## WMo (Cmme) and biaxial strain in the (001) plane: a step-by-step search for a wanted in-plane stress

Our question is at what biaxial strain in the (001) plane the in-plane stress of WMo (Cmme) reaches 3.6 GPa, allowing a tolerance of 0.8 GPa. To answer it, we run calculations with PBEsol in the unnamed code. Only -1.6, -0.8, +0.8 and +1.6 % are available as settings for the runs, and any answer must be chosen from among them.

At +1.6 %, the starting point of the search, the result is 7.2 GPa. Because the current value is too high, we need to push it the other way. Here a basic physical fact helps: more stretching needs more tensile stress. Following it, we choose -0.8 % and obtain -4.2 GPa.

If we draw a straight line through the two most recent results, it meets the target near +0.84 %. We therefore run at +0.8 %, the closest available setting, and get 3.8 GPa. The result lies within the tolerance, which means the search is finished. Reaching 3.6 GPa took three runs.

It helps to see the runs side by side, so the table that follows collects them in the order we ran them.

```
strain (%)  in-plane stress (GPa)
1.6                           7.2
-0.8                         -4.2
0.8                           3.8
```